Strain along [001] under uniaxial stress needed for a given density in FeRh2S4 (C2/m)

Runs with PBEsol in the unnamed code are used to find the strain along [001] under uniaxial stress at which FeRh2S4 (C2/m) reaches a density of 6.356 g/cm³. A deviation of up to 0.005 g/cm³ is accepted. The runs are limited to -1, 0, +1 and +2 %.

The first run, at +2 %, gives 6.256 g/cm³. So far the result is too low. Since stretching a crystal usually lowers its density, the next run uses 0 %. The result is 6.320 g/cm³. Drawing a straight line through the last two results gives about -1.1 %. The nearest setting we can use is -1 %. There the value is 6.358 g/cm³. This falls within the tolerance of the target value, 6.356 g/cm³. The search ends after three runs.

The following table collects every run, in order of execution.

\begin{tabular}{lr}
\hline
strain (\%) & density (g/cm³) \\
\hline
2 & 6.256 \\
0 & 6.320 \\
-1 & 6.358 \\
\hline
\end{tabular}